Finding the biaxial strain in the (001) plane at which Zr3TiN4 (P4/mmm) has a desired volume per atom

To establish the biaxial strain in the (001) plane at which the volume per atom of Zr3TiN4 (P4/mmm) equaled 11.159 Å³ to within 0.020 Å³, a series of LDA calculations was run in CP2K. Only the settings -0.75, 0, +0.75 and +1.5 % were available for the calculations.

A first calculation was performed at 0 % and yielded 11.029 Å³. The value obtained so far was too low. Since stretching a crystal usually gives it more volume, the search moved to +1.5 %, which gave 11.288 Å³. A linear estimate based on the last two runs gave about +0.75 %, and the next calculation was made at the nearest setting, +0.75 %. It gave 11.158 Å³. The result was accordingly accepted as matching the target of 11.159 Å³, and the search was stopped.